Finding a desired minimum direct gap among crystals that contain germanium

We look among 16 crystals that contain germanium for one with a minimum direct gap of 1.214 eV, within 0.100 eV. The minimum direct gap is calculated for one candidate at a time, with PBEsol in VASP 6.6.1.

The mean nearest-neighbour distance of the candidates, from earlier calculations, is listed below.

```
candidate              mean nearest-neighbour distance (Å)
Ti3GeO8 (P3m1)                                      1.7755
HfTiGe2O8 (Pmm2)                                    1.8779
Si7Ge9 (Cm)                                         2.3931
SiGe7 (Cm)                                          2.4250
Sc2GeTe2Se2 (Imm2)                                  2.6944
MgSc2GeO6 (P4/mmm)                                  1.9539
SiGe2SnO8 (Cmm2)                                    1.8521
Mg2CdGeO4 (Cm)                                      2.0480
MgCu2GeSe4 (I-4)                                    2.4100
HfSi2Ge3N8 (C2)                                     1.7799
Li4Ti2SiGeO10 (P-4m2)                               1.7764
MgCdGe2O4 (P4mm)                                    2.0323
Ge4SnTe2S3 (R3m)                                    2.7087
ZrHf2GeO8 (P-4m2)                                   2.0037
GeO2 (Pbcn)                                         1.8747
Li4Mg2SiGeO8 (Pm)                                   1.7983
```

Earlier results for crystals that contain germanium show that a larger mean nearest-neighbour distance mostly goes with a smaller minimum direct gap. This guides the choice. First, MgSc2GeO6: the minimum direct gap is 1.863 eV. Too high, so a crystal with a larger mean nearest-neighbour distance is tried: Mg2CdGeO4, at 2.0480 Å, which gives 1.084 eV. A straight line through the last two results puts the target at a mean nearest-neighbour distance of about 2.0323 Å. Of the remaining candidates, MgCdGe2O4 comes nearest, at 2.0323 Å. It gives 1.145 eV. This crystal matches the target of 1.214 eV. No further candidates are needed.